**Finding the share of Se replaced by Te that gives GeSnSe2 (single layer) a chosen mean nearest-neighbour distance**

For GeSnSe2 (single layer), the mean nearest-neighbour distance should reach 2.624 Å, within 0.010 Å. The share of Se replaced by Te needed is found with PBE in the unnamed plane-wave code. The choice is limited to 0, 25, 50, 75 and 100 %, since runs are possible only there.

A first run at 25 % yields 2.666 Å. The value is too high. With one run the direction is unknown, so a second is made at 50 %, giving 2.698 Å. Reversing direction, a run at 0 % gives 2.619 Å. That is close enough to 2.624 Å. The search needed three runs in all.

Below, each run appears in the order in which it was made.

```
share replaced (%)  mean nearest-neighbour distance (Å)
25                                                2.666
50                                                2.698
0                                                 2.619
```